The question here is at which strain along [010] under uniaxial stress the minimum optical phonon frequency of WMo3 (Cmmm) reaches 92.21 cm⁻¹, within 0.50 cm⁻¹, and we answer it with PET-OMAD-S calculations in UPET. Only the settings -4.5, -3, -1.5 and 0 % are available for runs, so the search is limited to these.

A first run at 0 % comes out at 102.49 cm⁻¹. Since the extreme setting we began with gave a value that was too high, the search could only proceed in one direction. Running -1.5 % next gave 98.75 cm⁻¹. From a straight line through the previous two points, the target should lie at roughly -4.1 %. Running at the nearest setting, -4.5 %, gives 92.25 cm⁻¹. The run at -4.5 % gives 92.25 cm⁻¹, which meets the target of 92.21 cm⁻¹. In total, three runs were needed.